We want the band gap of HfSi2GeO8 (I-4m2) to be 1.634 eV, give or take 0.020 eV. The setting we change is the biaxial strain in the (001) plane. Each run is a PBEsol calculation in VASP. Pick from -3, -2, -1 and 0 %. Those are the only settings we can run.

The first try is at 0 %, and it gives 1.594 eV. Since the first setting was at the end of the list and gave a value that is too low, the remaining settings all lie on one side. We take -2 %. The result is 1.795 eV.

Between -2 % and 0 % the value crosses the target. We run at -1 % in that range and get 1.689 eV. Neither -1 % nor 0 % gives a result within the tolerance. These two settings sit next to each other, and 1.634 eV lies between what they give. So there is no setting left to try. The nearest result comes from 0 %: 1.594 eV. Joining the two results with a straight line gives about -0.4 % for the target.